### ScGe2SbTe5 (P3m1): adjusting biaxial strain in the (0001) plane to reach a wanted volume per atom

The aim here is a volume per atom of 28.48 Å³ for ScGe2SbTe5 (P3m1), accurate to 0.07 Å³, and the setting to vary is the biaxial strain in the (0001) plane. All runs use rev-vdW-DF2 in VASP 6.6.1. The calculations are limited to a fixed set of settings, namely -2, -1, 0, +1 and +2 %, and no values in between are available.

The first calculation is done at +2 %. It gives 29.84 Å³. The value so far is too high. Since stretching a crystal usually gives it more volume, the next setting should lie on the side this indicates, and so we take +1 %, which gives 29.51 Å³. The straight line through the two most recent results crosses the target close to -2.1 %. So we run at -2 %, the nearest setting, and get 28.46 Å³. The result is close enough to the target of 28.48 Å³, and no further runs are needed.